# Finding a crystal with a wanted formation energy among crystals that contain tungsten

Here we look for a crystal with a formation energy of -0.2133 eV/atom, within 0.0200 eV/atom, among 8 crystals that contain tungsten. One candidate at a time is calculated with PBEsol using the unnamed plane-wave code. Before we start, let's look at the mean nearest-neighbour distance of each candidate, as found in earlier calculations.

```
candidate,structure,mean nearest-neighbour distance (Å)
Ta5W,Cmmm,2.7960
W2C,Pbcn,2.0956
CrAlWN3,R32,2.0533
CuIrWMo,Pmm2,2.6792
WMo3N4,P-3m1,2.1498
TaWMoAs3,R3,2.5535
W2MoSi6,Fmmm,2.5893
TaW2Mo2C5,P-6m2,2.1844
```

Earlier results for crystals that contain tungsten show that those with a larger mean nearest-neighbour distance mostly have a higher formation energy. We can use this to guide the choice. We begin with CrAlWN3. Its calculated formation energy is -0.6670 eV/atom. That falls short, so the next candidate is W2MoSi6, with a larger mean nearest-neighbour distance of 2.5893 Å. Its result is -0.5020 eV/atom. Because the result is too low, we choose Ta5W, whose mean nearest-neighbour distance of 2.7960 Å is larger. Its result is -0.0261 eV/atom. From the last two results, a linear estimate points to a mean nearest-neighbour distance of roughly 2.7147 Å. We try CuIrWMo, whose mean nearest-neighbour distance of 2.6792 Å is nearest, and obtain -0.0307 eV/atom. So far the search has not found a match. From the results and the rule that guided the search, the crystal we want should have a mean nearest-neighbour distance between 2.5893 Å and 2.6792 Å, yet none of the remaining candidates falls in that range. The closest result came from CuIrWMo, with -0.0307 eV/atom.